Calculations with r2SCAN, run in the unnamed plane-wave code, are used to locate the biaxial strain in the (001) plane at which the density of YIn3 (Cu3Au type) comes to 7.3 g/cm³, with a tolerance of 0.1 g/cm³. Calculations are available at -4.5, -3, -1.5 and 0 % and at no other settings.

The search opens with a run at −3 %, which gives 7.6 g/cm³.

With the current result too high, the next step follows from the fact that stretching a crystal usually lowers its density. That step is 0 %, and its value is 7.3 g/cm³.

Here the result agrees with the target of 7.3 g/cm³ to within the tolerance, and the search closes after two runs.